Selecting from crystals of space group R3m by volume per atom

The task is to find, among 15 crystals of space group R3m, a crystal with a volume per atom of 26.8 Å³, within 0.8 Å³. Each candidate is calculated in turn with LDA in SIESTA 5.4.2. We already have the mean atomic mass for all candidates, as listed below.

```
candidate,mean atomic mass (u)
NbPCl,53
Bi3SbTe6,151
BiSb3Te6,134
NbSiSnC,63
Sc2SeC,45
Nb3MoS8,53
Si3Ge2Sn5,82
B2CS,16
ZnCdTeSe,96
Ti2Si3Sn2C3,45
MgCdTeS,74
Y2Pt2SiTe,121
MgCdSe2,74
CrCdTe2,105
Zr2Hf2C3N,74
```

Earlier results give us a hint for crystals of space group R3m. Those whose mean atomic mass is higher mostly have a volume per atom that is larger, so we pick candidates with that in mind.

Our first calculation is for B2CS, and it gives a volume per atom of 8.8 Å³. The value falls short, so we look for a higher mean atomic mass. CrCdTe2 has 105 u and gives 30.7 Å³. Too high. We move to Si3Ge2Sn5, whose mean atomic mass is lower at 82 u, and get 27.3 Å³. That lies close enough to 26.8 Å³, so this is the crystal the search was meant to find.